Sought is the biaxial strain in the (0001) plane at which ZrTe (WC type) has a volume per atom of 24.72 Å³, within 0.04 Å³. Calculations with PBE in CP2K are used. Runs are restricted to -0.75, 0, +0.75 and +1.5 %, and no other settings can be used.

Starting at 0 %, the result is 24.63 Å³.

It is known that stretching a crystal usually gives it more volume. With the current value too low, +0.75 % was therefore chosen next, and 24.84 Å³ was obtained. The target of 24.72 Å³ is bracketed by the adjacent settings 0 % and +0.75 %, neither of which is close enough. The best available result is therefore 24.63 Å³, from 0 %. A straight line between the two results reaches 24.72 Å³ at approximately +0.32 %.